**Pressure needed for a given lattice parameter c in TaSbO5 (I4mm)**

This search looks for the pressure at which the lattice parameter c of TaSbO5 (I4mm) comes to 8.9040 Å, to within 0.0200 Å. PET-MAD-S 1.6 calculations, run in UPET. The grid of settings is fixed at 0, 2, 4 and 8 GPa, so every run has to use one of these.

Starting at 0 GPa: 9.1330 Å.

As pressure usually shortens the lattice parameters, a value that is too high calls for a step toward 2 GPa. That run gives 9.0171 Å.

Straight-line estimate: 4.0 GPa. Next run at 4 GPa, the nearest available, returns 8.8981 Å.

This result is close enough to 8.9040 Å, and the search ends.

The table below lists every run from this entry in order of execution.

| pressure (GPa) | c (Å) |
|---|---|
| 0 | 9.1330 |
| 2 | 9.0171 |
| 4 | 8.8981 |